Calculations with MACE-MPA-0 in MACE 0.3.16 are used to find the strain along [0001] under uniaxial stress at which the volume per atom of CoNi4Si10 (R-3m) is 13.44 Å³, within 0.01 Å³. Only the settings -1, 0, +1 and +2 % are accessible to the calculations.

Starting at -1 %, the calculation returns 13.29 Å³. The current value is too low. It is known that stretching a crystal usually gives it more volume. The search therefore moves to +1 %, which yields 13.39 Å³. Linear estimation from the last two results places the target near +2.0 %. The closest setting available is +2 %, where the value is 13.44 Å³. The target, 13.44 Å³, is thus reached within the tolerance after three runs.